## Finding the biaxial strain in the (0001) plane that gives WMo3N4 (P6_3mc) a target density

The task is to find the biaxial strain in the (0001) plane at which WMo3N4 (P6_3mc) has a density of 11.19 g/cm³, to within 0.03 g/cm³. The calculations use PET-MAD-S 1.6 in UPET. Keep in mind that runs are possible only at -2, -1, 0, +1 and +2 %.

Our first calculation is at +2 %. It gives 10.63 g/cm³. So far the result is too low. We know that stretching a crystal usually lowers its density, and this tells us which side to move to. The next setting is 0 %, and it gives 10.89 g/cm³. A straight line through the last two runs reaches the target at about -2.3 %. The nearest setting available is -2 %, and it gives 11.18 g/cm³. Since this lies within the tolerance, we stop here.